Finding the biaxial strain in the (100) plane that gives SiO2 (rutile) a chosen minimum direct gap

The target is a minimum direct gap of 5.81 eV for SiO2 (rutile), within 0.05 eV, and the variable to adjust is the biaxial strain in the (100) plane. Each run was a calculation with r2SCAN in VASP 6.6.1. Prior to the calculations reported here, each structure was relaxed with PBEsol. For this part of the report, the only settings that could be modelled were -2, -1, 0, +1 and +2 %.

The first run, at 0 %, gives 6.31 eV. As the value is too high and the right direction is not yet known, the next run was at -1 %. It gives 6.55 eV. A linear estimate based on the last two runs gives about +2.1 %. The nearest available setting is +2 %, and there the result is 5.84 eV. Since this is within the tolerance, the search stopped at this point, having taken three runs.